Among 13 crystals that contain barium, one with a mean nearest-neighbour distance of 2.8641 Å ± 0.0300 Å is to be found. MACE-MPA-0 calculations in MACE are made for one candidate at a time. For each candidate, the mean atomic mass is known beforehand. These values are listed here.

| candidate | mean atomic mass (u) |
|---|---|
| Ba2AgSb (Heusler) | 126 |
| BaBiO3 (R-3) | 79 |
| Ba2TiPbO6 (Amm2) | 63 |
| Ba2NbAlO6 (P4/mmm) | 49 |
| Ba2WTeO8 (I-4) | 60 |
| BaSr2PbO (P4/mmm) | 107 |
| KBaNbSnO6 (F-43m) | 48 |
| BaSnS3 (Imma) | 70 |
| BaPt5 (P6/mmm) | 185 |
| BaNaRePbO6 (F-43m) | 65 |
| Ba2GeTeSe2S (Pm) | 95 |
| BaCaCu2O4 (Amm2) | 46 |
| BaGe2 (CdI2 type) | 94 |

Previous calculations on crystals that contain barium mostly show a larger mean nearest-neighbour distance for those with a higher mean atomic mass. The search was guided accordingly.

The search is started with BaBiO3. Its mean nearest-neighbour distance is found to be 2.3032 Å. With the result below the target, Ba2AgSb is calculated next, as its mean atomic mass of 126 u is higher. This yields 3.6516 Å. Fitting a straight line to the last two results gives a mean atomic mass of about 99 u. So Ba2GeTeSe2S is next, at 95 u. Its result is 2.6344 Å. Following a straight line through the last two results, a mean atomic mass of about 102 u should fit. BaSr2PbO, with 107 u, is the nearest remaining and gives 2.8631 Å. The target of 2.8641 Å is met within the tolerance, so this crystal is the one that was looked for.